## Searching crystals of space group P6_3mc for a target minimum direct gap

We look for a crystal among 10 crystals of space group P6_3mc whose minimum direct gap is 1.30 eV, to within 0.09 eV. Candidates are calculated one by one with HSE06@PBE in GPAW. All crystal structures were first relaxed with PBE, and the calculations were then done on those structures. The following table lists the known mean atomic mass of each candidate.

| candidate | mean atomic mass (u) |
|---|---|
| NbGaC2 | 46.7 |
| MgSe | 51.6 |
| Ga3As2P | 65.0 |
| NbInC2 | 57.9 |
| ZnS | 48.7 |
| NbTlC2 | 80.3 |
| H4NF | 6.2 |
| MgCd2S3 | 57.6 |
| NbAlC2 | 36.0 |
| CdHBrO | 52.3 |

Among crystals of space group P6_3mc, a higher mean atomic mass has mostly gone with a smaller minimum direct gap in earlier results. We use this to pick the next candidate. Starting with CdHBrO, we obtain 2.67 eV. The value is too high, which points to a higher mean atomic mass. The next choice, NbInC2 at 57.9 u, yields 1.68 eV. The result lies above the target, so the search moves to a higher mean atomic mass. Ga3As2P, at 65.0 u, gives 1.29 eV. So this is the crystal that was looked for, and no further candidates need to be checked.